Sequential PET-OMAD-S calculations in UPET are used to identify, among 9 crystals of two elements, a crystal with a bulk modulus of 137.3 GPa within 8.0 GPa. Earlier calculations give the volume per atom of each candidate:

<table>
<tr><th>candidate</th><th>volume per atom (Å³)</th></tr>
<tr><td>CaS (rock salt)</td><td>22.343</td></tr>
<tr><td>CaPb3 (Cu3Au type)</td><td>28.746</td></tr>
<tr><td>CaGa (Cmcm)</td><td>25.013</td></tr>
<tr><td>W2C (Pbcn)</td><td>12.336</td></tr>
<tr><td>ZrBe5 (P6/mmm)</td><td>10.245</td></tr>
<tr><td>AlW3 (Pm-3n)</td><td>15.216</td></tr>
<tr><td>Al3Cu (C2/m)</td><td>14.708</td></tr>
<tr><td>PtS (P4_2/mmc)</td><td>18.294</td></tr>
<tr><td>Ta5C6 (P6_3/mcm)</td><td>11.645</td></tr>
</table>

Previous results for crystals of two elements establish a tendency for the bulk modulus to be lower where the volume per atom is larger. The search makes use of this.

1. The first calculation, for CaS, yields 61.6 GPa.
2. The last value lies below the target. Moving to a smaller volume per atom, PtS (18.294 Å³) is calculated, and 135.2 GPa is obtained.

This is the crystal that was sought, and the search ends.